Which of 13 crystals that contain boron has a formation energy of −0.43 eV/atom, within 0.05 eV/atom? I calculate the formation energy candidate by candidate with LDA in CP2K.

Known values of the volume per atom, from earlier calculations, for each candidate:

| candidate | volume per atom (Å³) |
|---|---|
| ScIn2BN4 (Cm) | 12.2 |
| AlBSbAs (Pm) | 20.1 |
| B4AsN3 (P3m1) | 7.3 |
| InBSb2 (P3m1) | 24.8 |
| BN (wurtzite) | 5.8 |
| AlBPN (R3m) | 11.2 |
| AlGa2BN4 (R3m) | 9.6 |
| GaBPN (P3m1) | 12.9 |
| Cr3AlB4 (Pmmm) | 8.3 |
| Al2GaB3P3N3 (P-62m) | 14.3 |
| B12AsP (R3m) | 8.7 |
| GaB3Sb2P2 (Cmm2) | 16.3 |
| Ti2AlB6 (R-3m) | 8.1 |

Earlier results for crystals that contain boron show that those with a larger volume per atom mostly have a higher formation energy. I use this to guide the choice of the next candidate.

1. I start with GaB3Sb2P2. Its formation energy comes out as 0.17 eV/atom.
2. Too high. The next candidate has a smaller volume per atom: AlGa2BN4 (9.6 Å³). The result is −0.99 eV/atom.
3. The linear estimate points to a volume per atom of about 12.8 Å³. I take GaBPN, whose volume per atom of 12.9 Å³ is nearest among the remaining ones, and get −0.47 eV/atom.

With this crystal the target is met, and I end the search after three runs.